Which of the crystals of space group Cmmm has the wanted density of states near the Fermi level

The question was which of these 12 crystals of space group Cmmm has a density of states near the Fermi level of 0.355 states/eV per atom, give or take 0.020 states/eV per atom. I ran the candidates one by one with r2SCAN in GPAW 26.7.0. The structures were relaxed with PBE before these calculations. These are the known mean atomic masses of the candidates:

```
candidate,mean atomic mass (u)
Al7Ni,30.95
S,32.06
TiSi,37.98
TiTaSi2,71.25
WMo,139.90
TaV,115.95
TaW,182.39
Hf2AlGa,113.42
BaScInSi2,70.66
HfWO4,71.05
V2S5,37.45
BaCaAl8,39.33
```

Earlier results help here. For crystals of space group Cmmm, those with a higher mean atomic mass mostly show a higher density of states near the Fermi level. So the mean atomic mass guides the search.

I started with TaV, which gave 1.644 states/eV per atom.

Too high. Next was Al7Ni, with a lower mean atomic mass of 30.95 u. The result was 0.368 states/eV per atom.

This one fits, so I stopped here.